**Finding the right pressure for a target mean nearest-neighbour distance in TiO2 (Fd-3m)**

My question here is simple: what pressure brings the mean nearest-neighbour distance of TiO2 (Fd-3m) to 1.8188 Å, give or take 0.0010 Å? To find out, I ran PBE calculations in VASP 6.6.1. I could only run the calculations at 0, 1.5, 3 and 4.5 GPa, so the answer has to come from those settings.

At 1.5 GPa, the result is 1.8098 Å. So far the value was too low. It is well established that pressure usually brings the atoms closer together, so the next setting to try was 0 GPa, and it gave 1.8195 Å. This falls within the tolerance, and I stopped there. Between the runs, an interpolation puts the exact value of 1.8188 Å at roughly 0.11 GPa.